Among 15 crystals that contain sulfur, the one with a minimum direct gap of 5.4 eV, within 0.2 eV, is sought. The minimum direct gap is calculated for one candidate at a time with r2SCAN in VASP. The structures used here were obtained from a previous relaxation with LDA.

The following table gives the known mean atomic mass of each candidate.

| candidate | structure | mean atomic mass (u) |
|---|---|---|
| Na2H2SO | Pm | 16.01 |
| La2S3 | Pnma | 74.80 |
| Mg3ZnS4 | P4/mmm | 33.32 |
| BaSnS2 | P2_1/c | 80.04 |
| Al2GaInS6 | R3 | 43.09 |
| Sc2SeS2 | I-4m2 | 46.60 |
| NaLuS2 | R-3m | 65.52 |
| MgZn4S5 | R3m | 44.61 |
| LiYS2O8 | Amm2 | 24.00 |
| Ca2ZrTiS2O4 | I4mm | 34.74 |
| MgZn3CdS5 | R3m | 49.32 |
| ZnCd2SeS2 | Cm | 72.22 |
| ZrTiSn2S2O4 | I4mm | 50.46 |
| Li2SO3 | Cc | 15.66 |
| IrSbS | Pmn2_1 | 115.35 |

In earlier results for crystals that contain sulfur, the mean atomic mass and the minimum direct gap mostly change in opposite directions. This relation, limited to crystals that contain sulfur, served as a guide in the search. A first calculation is performed for NaLuS2 and yields a minimum direct gap of 3.7 eV. Since the value is too low, the search moves to a lower mean atomic mass. For Ca2ZrTiS2O4, with 34.74 u, 2.7 eV is obtained. The result for Ca2ZrTiS2O4 departs from the target despite the rule of thumb. Since the mean atomic mass is evidently not all that matters, the search is continued with the remaining candidates. With the result below the target, Li2SO3 is selected next for its lower mean atomic mass of 15.66 u. This yields 5.5 eV. This is within the tolerance of the target, 5.4 eV, and this crystal is therefore identified as the one sought. The search ended after three runs.